At which strain along [100] under uniaxial stress does the transverse strain of Nb3ZnNi (I4mm) reach 0.4 %, within 0.1 %? Calculations with PET-OMAD-S in UPET 0.3.1 answer this question. Only the following settings are available for the runs: -1.6, -0.8, +0.8 and +1.6 %.

The search begins at +1.6 %, which gives −0.7 %.

Because a crystal that is stretched in one direction usually shrinks across it, a value that is too low calls for a move toward −0.8 %. The run there gives 0.3 %.

That is close enough to 0.4 %, so the search stops after two runs.